Finding a crystal with a chosen density among crystals of space group P-3m1

Consider 12 crystals of space group P-3m1. Using LDA in SIESTA 5.4.2, we calculate the density candidate by candidate until one reaches 5.444 g/cm³ within 0.100 g/cm³. Each candidate is listed below together with its mean atomic mass, which is known beforehand.

| candidate | mean atomic mass (u) |
|---|---|
| ZrTiS4 | 45 |
| GaCu2BiO4 | 59 |
| Ga2Pb2Te5 | 132 |
| HfTiS4 | 59 |
| Sn3Te2Se | 115 |
| BaMg2Sb2 | 86 |
| MgCd2F6 | 40 |
| Al5Cu | 33 |
| Ca3Bi2 | 108 |
| Al2InN3 | 35 |
| AlB2As3 | 46 |
| Ca3P2 | 36 |

For crystals of space group P-3m1, earlier results indicate that mean atomic mass and density mostly rise together: those with a higher mean atomic mass tend to have a higher density. We let this steer the search. We start with Ca3P2, for which the calculation gives 2.509 g/cm³. This is too low, so we turn to a crystal with a higher mean atomic mass: Ca3Bi2, whose mean atomic mass is 108 u. It gives 5.471 g/cm³. This is the crystal we were looking for, and it took two runs to find it.